## Selecting by refractive index among crystals that contain caesium

In this section I look among 12 crystals that contain caesium for one whose refractive index is 2.08, to within 0.02. Each candidate was calculated in turn with PBE, using VASP 6.6.1. The table below gives the band gap for each candidate, as obtained in earlier calculations.

<table>
<tr><th>candidate</th><th>structure</th><th>band gap (eV)</th></tr>
<tr><td>CsClO3</td><td>R3m</td><td>5.387</td></tr>
<tr><td>CsNa2BO3</td><td>Pmmn</td><td>3.256</td></tr>
<tr><td>Cs2InAuBr6</td><td>I4/mmm</td><td>0.986</td></tr>
<tr><td>CsCaBrCl2</td><td>P4/mmm</td><td>4.925</td></tr>
<tr><td>Cs2Ca2Br5Cl</td><td>I4/mmm</td><td>4.420</td></tr>
<tr><td>Cs2Na2TeS</td><td>P4mm</td><td>2.036</td></tr>
<tr><td>CsAuSe</td><td>Cmcm</td><td>1.675</td></tr>
<tr><td>Cs2TaNbO6</td><td>Pmm2</td><td>1.882</td></tr>
<tr><td>Cs2SnCl6</td><td>Fm-3m</td><td>2.666</td></tr>
<tr><td>CsCaBr3</td><td>P6_3/mmc</td><td>4.198</td></tr>
<tr><td>CsNaSe</td><td>P4/nmm</td><td>2.030</td></tr>
<tr><td>CsClO4</td><td>F-43m</td><td>5.276</td></tr>
</table>

For crystals that contain caesium, previous results indicate that the refractive index is mostly lower when the band gap is larger. This tells me which candidate to take next.

A first calculation, for CsCaBr3, gives 1.68. As the value is too low, I went on to CsAuSe, whose band gap of 1.675 eV is smaller. The calculation gives 2.08. This is the crystal I was looking for, so the search ends here, after two runs.